## Adjusting biaxial strain in the (110) plane to reach a target density in PbTiO3 (P4mm)

At which biaxial strain in the (110) plane does the density of PbTiO3 (P4mm) reach 7.311 g/cm³, within 0.020 g/cm³? We answer this with calculations using PBE in Quantum ESPRESSO. For this question, the set of allowed settings is fixed: -2, -1, 0, +1 and +2 %.

Starting at 0 %, the calculation gives 7.188 g/cm³. At this point the result is too low. It is known that stretching a crystal usually lowers its density. Applying this, the next setting is −1 %, and the run gives 7.304 g/cm³. The result meets the target of 7.311 g/cm³ within the tolerance. The search stops here.